Runs at different values of the share of Te replaced by S were performed with HSE06@PBE in GPAW 26.7.0 in order to bring the electron affinity of PtTe2 (single layer) to 3.86 eV, within 0.03 eV. The crystal structures were relaxed beforehand with PBE. The set of settings for which runs are possible is limited to 0, 50, 75 and 100 %.

At 50 %, a value of 4.16 eV is obtained. A second run is required because the first value lies above the target and a single point does not indicate the direction. At 100 %, 4.37 eV is obtained. As the previous change increased the deviation from the target, the next run is carried out at 0 % on the opposite side and gives 3.85 eV. This result meets the target within the tolerance. The search was accordingly concluded, three runs having been made in all. Interpolating between the results, a value of exactly 3.86 eV corresponds to a setting of approximately 1.6 %.